For Ga2O3 (R-3c), we search for the biaxial strain in the (11-20) plane that brings the minimum direct gap to 2.673 eV, allowing a deviation of 0.009 eV. All runs use PBE in Quantum ESPRESSO. Only the following settings are available for runs: -1.5, -1, -0.5 and 0 %.

We begin at −1.5 % and obtain 2.735 eV. The result at the extreme setting exceeds the target, which leaves settings on a single side. Of these, −1 % is the next to run, and it returns 2.700 eV. A straight line through the last two runs reaches the target at about −0.61 %. The nearest available setting is −0.5 %, which gives 2.657 eV. No setting meets the target of 2.673 eV. Its value lies between the results for the neighbouring settings −1 % and −0.5 %, but both miss the tolerance. The nearer one is −0.5 %, which gives 2.657 eV. Interpolating linearly between them, the target would be reached at about −0.69 %.